### Finding the share of Ba replaced by Sr that gives Ba3Zr2SnO9 (Cmmm) the lattice parameter a we want

Our goal here is a lattice parameter a of 5.83 Å for Ba3Zr2SnO9 (Cmmm), within 0.01 Å. We vary the share of Ba replaced by Sr and calculate each setting with PBEsol in SIESTA. The runs are limited to 0, 33.3, 66.7 and 100 %, and nothing in between.

The first run, at 0 %, gives 5.89 Å. Starting at an end of the range, we get a value that is too high. That leaves one direction to search in. 33.3 % comes next and gives 5.87 Å. If we draw a straight line through the last two points, it reaches the target near 100 %. We run the closest available setting, 100 %, and get 5.81 Å. A straight line through our last two results says about 78 %. We pick 66.7 %, the setting nearest to it, and get 5.83 Å. We now hit 5.83 Å within the tolerance, which finishes the search after four runs.